Among 12 crystals that contain magnesium, a crystal with a minimum direct gap of 2.56 eV, within 0.10 eV, is sought. Candidates are calculated one after the other with PBE in SIESTA 5.4.2. Earlier calculations provide the volume per atom of every candidate, as shown below.

```
candidate	structure	volume per atom (Å³)
Mg3P2	Pn-3m	22.4
Mg4Hf2SiSnN8	P1	13.6
Mg2TiSnO6	R3	11.3
MgZn3TeSe2S	Pm	25.6
Mg4TiSiO8	F-43m	10.4
Mg3CdO4	Pm-3m	11.1
Mg4SiGeO8	P3m1	11.3
MgZn5Cd2Te8	P3m1	32.4
MgTiO3	I4/mcm	10.7
Mg3ZnCd2Se3S3	Cm	25.9
Mg2ZnSe2S	I-4m2	25.1
MgSe	zinc blende	27.6
```

The selection is guided by a trend seen in earlier results for crystals that contain magnesium: where the volume per atom is larger, the minimum direct gap is mostly smaller. A first calculation was made for Mg2TiSnO6, giving 2.92 eV. That is too high, so the next candidate should have a larger volume per atom: Mg4Hf2SiSnN8, with a volume per atom of 13.6 Å³. It gives 2.59 eV. The target of 2.56 eV is met by this crystal, so the search is ended here.